# Searching crystals that contain calcium for a wanted band gap

Among 15 crystals that contain calcium, which one has a band gap close to 1.86 eV? We accept anything within 0.07 eV. Each run is an SOGGA calculation in VASP. First, the known values. Earlier calculations give each candidate's mean nearest-neighbour distance, as listed here.

| candidate | structure | mean nearest-neighbour distance (Å) |
|---|---|---|
| CaTiO3 | cubic perovskite | 2.078 |
| CaMgGaAgSe4 | I-4 | 2.507 |
| CaZrN2 | R-3m | 2.297 |
| CaCuBi | half-Heusler | 2.840 |
| CaHfN2 | R-3m | 2.277 |
| Ba2Ca2BiAsS | I4mm | 2.944 |
| CaCuBi | Pnma | 2.833 |
| CaCuBi | P6_3mc | 2.814 |
| CaCuBi | P6_3/mmc | 2.840 |
| CaCdO2 | P4/nmm | 2.325 |
| CaCu2GeSe4 | I-42m | 2.440 |
| Ba2Ca2BiSbS | I4mm | 2.978 |
| SrCaTi2O6 | P4/mmm | 2.085 |
| Ca3Zr2HfN6 | C2/m | 2.283 |
| Ba2Ca2BiPS | I4mm | 2.927 |

Earlier results for crystals that contain calcium show a trend. Those with a larger mean nearest-neighbour distance mostly have a smaller band gap. We use this to guide the choice.

We calculate CaCu2GeSe4 first and get 0.65 eV. The value is below the target. Next comes a crystal with a smaller mean nearest-neighbour distance: CaTiO3, at 2.078 Å. Its result is 1.86 eV. This is close enough to 1.86 eV. So this crystal is the one we wanted.